We sought, among 11 crystals of three elements, a crystal with an elastic constant C11 of 132.30 GPa to within 10.00 GPa. Candidates were calculated one after another with PET-OMat-S using UPET.

The following table gives the volume per atom of the candidates, taken from earlier calculations.

| candidate | structure | volume per atom (Å³) |
|---|---|---|
| NbCrC2 | P-6m2 | 9.99 |
| TiTaCu2 | P4/mmm | 14.73 |
| Ru3WGe4 | R3 | 15.01 |
| Co2NiMo2 | I4/mmm | 12.79 |
| Zr2ZnPd | P4/mmm | 18.71 |
| FeCo3Pt2 | P3m1 | 12.82 |
| NiAgIr2 | P4/mmm | 14.33 |
| HfTaO4 | P-42_1m | 12.37 |
| SrSbH | R3m | 26.78 |
| Li2GdIn | Heusler | 20.70 |
| Fe2CoPt5 | I4/mmm | 14.34 |

Earlier results for crystals of three elements show that those with a larger volume per atom mostly have a lower elastic constant C11. This trend was used to guide the choice among the candidates.

The calculation for Co2NiMo2, taken first, gives 367.61 GPa.

As the result exceeds the target, we turned to a crystal with a larger volume per atom, namely Li2GdIn (20.70 Å³), which yields 72.84 GPa.

Linear estimation from the two most recent results points to a volume per atom of about 19.10 Å³. Among the remaining crystals, Zr2ZnPd, with 18.71 Å³, is closest and gave 133.81 GPa.

This crystal thus satisfies the target of 132.30 GPa within the tolerance and is the one sought.